Solution: choosing the biaxial strain in the (001) plane that gives TaSiAs (P4/nmm) its wanted density

The task is to find the biaxial strain in the (001) plane at which TaSiAs (P4/nmm) has a density of 9.684 g/cm³, within 0.010 g/cm³. The runs use r2SCAN in VASP 6.6.1. Results can be obtained for -0.5, 0, +0.5 and +1 %, and for no other settings.

Starting at 0 %, the result is 9.757 g/cm³.

Here the value is too high. It is known that stretching a crystal usually lowers its density, so +0.5 % is chosen next. The run gives 9.686 g/cm³. This is within the tolerance, so the search ends here.